Finding the biaxial strain in the (0001) plane that gives Tl3Br2Cl (P-6m2) a chosen density

Which biaxial strain in the (0001) plane gives Tl3Br2Cl (P-6m2) a density of 6.070 g/cm³? The tolerance is 0.020 g/cm³. Runs with PET-MAD-S 1.6 in UPET 0.3.1 settle this. The permitted settings are -2.4, -1.2, 0, +1.2 and +2.4 %. Runs at other settings are not possible.

Run one is at 0 %. It gives 6.234 g/cm³.

The result up to now is too high. The relevant fact is that stretching a crystal usually lowers its density. This points toward +2.4 %. At +2.4 % the value is 6.079 g/cm³.

This lies within the tolerance, and the search ends.